Which of 9 crystals that contain phosphorus has a minimum direct gap of 0.339 eV, within 0.030 eV? We calculate the minimum direct gap for one candidate at a time, with PBE+D3(BJ) in GPAW. A separate method, r2SCAN, was used earlier to relax the crystal structures.

The mean atomic mass of every candidate is already known. The table lists it.

| candidate | structure | mean atomic mass (u) |
|---|---|---|
| Ag3SnP7 | P2_1/m | 59.9 |
| Ag3PbP7 | P2_1/m | 68.0 |
| AlGa3AsP3 | Cm | 50.5 |
| Al2BAsP2 | Imm2 | 33.6 |
| AlGaAsP | Pmm2 | 50.7 |
| Sr3P4 | Fdd2 | 55.3 |
| BiPSe4 | Cmcm | 92.6 |
| Ag3PS4 | Pmn2_1 | 60.4 |
| Ca3P4 | Fdd2 | 34.9 |

A rule of thumb guides the next pick. In earlier results for crystals that contain phosphorus, those with a higher mean atomic mass mostly have a smaller minimum direct gap. First up is Ca3P4, with a minimum direct gap of 1.097 eV. To bring the value down, we need a higher mean atomic mass. Ag3PbP7 has 68.0 u and gives 0.723 eV. The result is above the target. We turn to a crystal with a higher mean atomic mass: BiPSe4, at 92.6 u. Its result is 0.328 eV. That matches the target of 0.339 eV. The search ends here, after three runs.